Adjustment of biaxial strain in the (0001) plane to reach a prescribed mean nearest-neighbour distance for AlInP2 (P3m1)

At which biaxial strain in the (0001) plane does the mean nearest-neighbour distance of AlInP2 (P3m1) come to 2.370 Å, within 0.002 Å? This is answered by SCAN calculations carried out in VASP 6.6.1. The settings available for runs are limited to -4.5, -3, -1.5 and 0 %.

A first run is made at 0 %, giving 2.410 Å. It is known that stretching a crystal usually moves its atoms apart. With the current value too high, -1.5 % was therefore chosen next, and 2.398 Å was obtained. The linear estimate based on the last two runs is -5.0 %. Taking the nearest available setting, -4.5 %, yields 2.371 Å. This result lies within the tolerance of the target value, so no further runs were made.